At which share of Se replaced by S does the volume per atom of Ti2TeSe3 (P3m1) come to 20.67 Å³, within 0.10 Å³? Calculations with LDA in SIESTA 5.4.2 give the answer. Calculations are available only at the following settings: 0, 33.3, 66.7 and 100 %.

The search begins with a run at 0 %. The result is 22.26 Å³. The first run was made at an extreme setting, and the result was above the target. Only one side of the range is left to try. With 33.3 % the value is 21.34 Å³. A straight line through the two latest points meets the target at roughly 58 %, so the next run is at the nearest available setting, 66.7 %. It yields 20.69 Å³. This meets the target within the tolerance. In total the search took three runs.